# Matching a wanted electronic permittivity across crystals of two elements

Among 9 crystals of two elements, the aim is to find a crystal with an electronic permittivity of 4.71, within 0.20. Each candidate is calculated in turn, using PBE+D3(BJ) in VASP.

For each candidate, the minimum direct gap is known from previous calculations. The values are as follows.

| candidate | minimum direct gap (eV) |
|---|---|
| ZnSe (wurtzite) | 1.3 |
| CsH (CsCl type) | 2.7 |
| AsI3 (P-31m) | 2.0 |
| SnF4 (I4/mmm) | 3.3 |
| ZnSe (P4/nmm) | 1.5 |
| TiF4 (I4/mmm) | 3.0 |
| NbF5 (I4/m) | 4.5 |
| MgCl2 (Pmma) | 4.4 |
| AlAs (wurtzite) | 1.8 |

For crystals of two elements, a larger minimum direct gap has mostly been found together with a lower electronic permittivity in earlier results. The search uses this to decide which candidate to calculate next.

The search starts with AlAs, and the calculation gives 9.33.

This is too high, so the next candidate should have a larger minimum direct gap. The choice is SnF4, whose minimum direct gap is 3.3 eV, and it gives 2.45.

A straight line through the last two results puts the target at a minimum direct gap of about 2.8 eV. Of the remaining candidates, CsH comes closest with 2.7 eV, and it gives 3.68.

The linear estimate from the last two results is a minimum direct gap of about 2.2 eV. Among those left, AsI3 lies closest (2.0 eV) and gives 8.51.

No crystal found in the search reaches 4.71, and the workflow therefore closes after four runs. Following the rule used to choose candidates, and in light of the values already computed, the minimum direct gap of the wanted crystal is expected to lie between 2.0 eV and 2.7 eV. None of the untried candidates does, so the search ends with CsH's 3.68 as the closest result.